# Which of the films with (111) faces has the wanted surface energy

The question was which of 13 films with (111) faces had a surface energy of 1.36 J/m², within 0.04 J/m². We calculated the surface energy one candidate at a time, with CHGNet 0.3.0 in the chgnet package. We started from earlier results. The table gives the mean nearest-neighbour distance for each candidate.

```
candidate     crystal structure    film  mean nearest-neighbour distance (Å)
Ru(111)                     fcc  10.9 Å                                2.627
Cu2O(111)                 Pn-3m   9.9 Å                                1.841
FePd3(111)           Cu3Au type   8.8 Å                                2.612
Pd3Sn(111)           Cu3Au type   9.2 Å                                2.784
Fe3Ni(111)           Cu3Au type   4.1 Å                                2.518
Co(111)                     fcc  16.0 Å                                2.443
Cs2PtI6(111)              Fm-3m  13.0 Å                                3.020
VPt3(111)            Cu3Au type   4.5 Å                                2.567
Tb3Al(111)           Cu3Au type   5.5 Å                                3.167
YSn3(111)            Cu3Au type  10.7 Å                                3.194
Au(111)                     fcc   9.6 Å                                2.879
FeNi3(111)           Cu3Au type   8.1 Å                                2.465
ScPt3(111)           Cu3Au type   9.2 Å                                2.777
```

Earlier results for films with (111) faces showed a pattern. Those with a larger mean nearest-neighbour distance mostly had a lower surface energy. This guided the choice.

Au(111) was calculated first. The surface energy was 0.36 J/m². This was too low. We picked Co(111), with a smaller mean nearest-neighbour distance of 2.443 Å. The result was 1.34 J/m². This was the one. It met the target of 1.36 J/m², and the search ended after two runs.